### Looking through crystals that contain zinc for a crystal of the right minimum direct gap

We want to find, among 9 crystals that contain zinc, one with a minimum direct gap of 1.417 eV (within 0.080 eV). Each candidate is calculated in turn using PBEsol in ABINIT. For each candidate we already have the formation energy from earlier calculations:

```
candidate,formation energy (eV/atom)
MgZn2Se3 (P3m1),-0.8366
ZnGa4CdO8 (F-43m),-1.7772
Sr2ZnMoO6 (I4/m),-2.4413
Mg2ZnCdTe4 (P3m1),-0.5865
MgZnCd2O4 (R3m),-1.4896
ZnS (P6_3mc),-0.8260
ZnCdSeS (R3m),-0.6140
HfZn2SnO6 (R3),-2.1354
Zn2SeS (P6_3mc),-0.7320
```

Earlier results show that, for crystals that contain zinc, those with a higher formation energy mostly have a smaller minimum direct gap. The choice of candidates follows this.

First up is ZnS, and its minimum direct gap is 2.095 eV. Since the result is too high, I moved to a crystal with a higher formation energy, namely Mg2ZnCdTe4 (−0.5865 eV/atom), which gives 1.116 eV. From a straight line through the two most recent results, the target should sit at a formation energy of about −0.6601 eV/atom. The best match left is ZnCdSeS at −0.6140 eV/atom, giving 0.557 eV. For ZnCdSeS the result moved away from the target, which shows that the formation energy alone is not a reliable guide. Since the result is too low, I moved to a crystal with a lower formation energy, namely Zn2SeS (−0.7320 eV/atom), which gives 1.439 eV. So this is the one, and the search ends after four runs.